**Screening crystals that contain germanium for a wanted value of the minimum direct gap**

The minimum direct gap is to be calculated with HSE06 in VASP, one crystal at a time, until one of 12 crystals that contain germanium is found with a value of 1.7 eV, within 0.1 eV. The structures used here had been relaxed beforehand with a different method, r2SCAN.

The following table lists the candidates with their mean atomic mass, which is known beforehand.

| candidate | structure | mean atomic mass (u) |
|---|---|---|
| Ge3P4 | P-43m | 48.8 |
| ZnGeO2 | Cmmm | 42.5 |
| Ba3Ge4 | Cmmm | 100.4 |
| Sc2Ge2Te3S2 | Cm | 75.8 |
| SiGeO4 | Pmmm | 27.5 |
| ZrTiGe2O6 | P4mm | 38.0 |
| ZnCu2GeTe4 | Ama2 | 96.9 |
| SiGe2P4 | P2_1/m | 42.5 |
| HfGe2N4 | R3m | 54.3 |
| SiGe | I-4m2 | 50.4 |
| CdGeP2 | I-42d | 61.7 |
| Si5Ge6Pb | Cm | 65.3 |

Among crystals that contain germanium, a higher mean atomic mass has mostly gone together with a smaller minimum direct gap in earlier results. The search uses this as a guide.

We start with SiGeO4. Its minimum direct gap comes out as 5.2 eV.

The value is too high, so the search turns to a higher mean atomic mass: Sc2Ge2Te3S2, at 75.8 u, gives 1.3 eV.

A straight line through the last two results puts the target at a mean atomic mass of about 70.8 u. Of the remaining candidates, Si5Ge6Pb comes nearest (65.3 u), and it gives 0.5 eV.

With Si5Ge6Pb the value moved away from the target, contrary to the rule of thumb. The mean atomic mass evidently does not decide everything, and the search goes on. Because the last result falls short of the target, Ge3P4 is taken next for its lower mean atomic mass of 48.8 u. Its result is 0.9 eV.

The result lies below the target, which points to a lower mean atomic mass. The next candidate is ZrTiGe2O6, with 38.0 u, and it gives 3.6 eV.

The result lies above the target, which points to a higher mean atomic mass. The next candidate is ZnGeO2, with 42.5 u, and it gives 1.8 eV.

That is within the tolerance, so this is the crystal the search was meant to find.